Exercise: at which biaxial strain in the (001) plane does the strain normal to the plane of HfTiPb2O6 (I4/m) reach 0.689 %, within 0.100 %? We answer this with calculations using PBEsol in VASP. A calculation is possible at -1.6, -0.8, +0.8 and +1.6 %, but at no other setting.

Start with +1.6 %. The calculation returns -1.143 %. The value so far is too low. We know that a crystal that is stretched in a plane usually gets thinner across it. So the next setting is -0.8 %, on the side this points to. It gives 0.635 %. That is within the tolerance, and no further run is needed.